### A target effective electron mass among crystals that contain selenium

Which of 11 crystals that contain selenium has an effective electron mass of 0.262 mₑ, within 0.010 mₑ? To find out, we calculate the effective electron mass with r2SCAN in VASP, one candidate at a time. The structures themselves come from an earlier relaxation with PBE, not from the method used for the properties.

The table below lists the minimum direct gap for each candidate, taken from earlier calculations.

| candidate | structure | minimum direct gap (eV) |
|---|---|---|
| YTlSeS | R3m | 2.7 |
| SnPb4Se5 | I4/mmm | 0.4 |
| Mg5TeSe4 | I-4m2 | 2.6 |
| Mg2Cd2SeS3 | Cmmm | 0.5 |
| Mg5Se3S2 | I-4m2 | 3.3 |
| Mg3PbTe2Se2 | R3m | 1.9 |
| Zn2AlCuSe4 | I-42m | 1.3 |
| Pb2SeS | R3m | 1.4 |
| Zn4CdSe5 | I-4m2 | 1.5 |
| NaSbSeS | R3m | 1.4 |
| Mg3Cd3SeS5 | P3m1 | 2.1 |

A useful guide here comes from earlier results for crystals that contain selenium. In these, a larger minimum direct gap is mostly found together with a larger effective electron mass, and we chose candidates accordingly. The calculation for Zn4CdSe5, the first candidate, gives 0.113 mₑ. That lies below the target, so we move to Mg3PbTe2Se2, which has a larger minimum direct gap of 1.9 eV. The calculation gives 0.258 mₑ. That matches the target of 0.262 mₑ, and so this crystal is the one sought. The search took two runs in total.